**Finding the biaxial strain in the (0001) plane that gives W2MoS6 (P3m1) its target density**

Task for W2MoS6 (P3m1): tune the biaxial strain in the (0001) plane until the density hits 7.14 g/cm³, within 0.03 g/cm³. All runs use PET-MAD-S 1.6+D3(BJ) in UPET. The only settings we can calculate are -3, -1.5, 0, +1.5 and +3 %.

We start at 0 % and get 6.78 g/cm³.

The value so far is too low. Since stretching a crystal usually lowers its density, the next run moves to -1.5 %, which gives 6.96 g/cm³.

From the last two runs a straight line gives roughly -3.0 %. We take -3 % as the nearest setting. Result: 7.14 g/cm³.

The value is close enough to 7.14 g/cm³, so the search closes after three runs.

Below, every run from this note appears in the order of execution.

```
strain (%)	density (g/cm³)
0	6.78
-1.5	6.96
-3	7.14
```